Finding the right band gap among crystals of space group C2

Task: among 12 crystals of space group C2, find one with a band gap of 1.4 eV to within 0.1 eV. Candidates are calculated one after another with r2SCAN in VASP 6.6.1. Before these calculations, all structures had been relaxed with PBEsol. For guidance, the mean atomic mass of each candidate, already known:

```
candidate	mean atomic mass (u)
YScAl2N4	30.5
Zr2HfTiS6O2	52.8
V2Pb3O8	65.5
SiSe2	62.0
LuSc5Ta2O14	44.8
Sn9Pb	127.6
Al2In2SeS5	52.3
Al2In2Se3S3	61.7
Si5Ge2C3	32.2
Te2Se	111.4
MgGePb2N4	70.9
SbAsTe2Se	106.2
```

For crystals of space group C2, past results show mean atomic mass and band gap mostly moving in opposite directions: a higher mean atomic mass, a smaller band gap. That steers the search. Run 1 is LuSc5Ta2O14, and the band gap comes out as 3.9 eV. Too high, so we chose SbAsTe2Se, with a higher mean atomic mass of 106.2 u. It gives 0.0 eV. Too low, so we chose MgGePb2N4, with a lower mean atomic mass of 70.9 u. It gives 0.1 eV. Below target. Next is Al2In2SeS5, with a lower mean atomic mass (52.3 u). Result: 1.9 eV. From a straight line through the last two results, we'd want a mean atomic mass near 57.5 u. Al2In2Se3S3 comes nearest (61.7 u) and gives 1.4 eV. This one fits 1.4 eV within the tolerance, so the search ends here after five runs.